# Search for the pressure that gives Zr2HfO6 (Immm) the wanted density

For Zr2HfO6 (Immm), the pressure was sought at which the calculated density equals 8.085 g/cm³ within 0.010 g/cm³. All runs used LDA in VASP. Runs are restricted to 0, 2.5, 5 and 7.5 GPa.

At 0 GPa, the initial value is 8.009 g/cm³. Because pressure raises the density, a result that is too low points to 5 GPa as the next setting. That run gives 8.150 g/cm³. The linear estimate based on the last two runs is about 2.7 GPa. Running at the nearest available setting, 2.5 GPa, yields 8.081 g/cm³. This lies within the tolerance, so the search ends here.

All runs described above are listed below in the order in which they were made.

| pressure (GPa) | density (g/cm³) |
|---|---|
| 0 | 8.009 |
| 5 | 8.150 |
| 2.5 | 8.081 |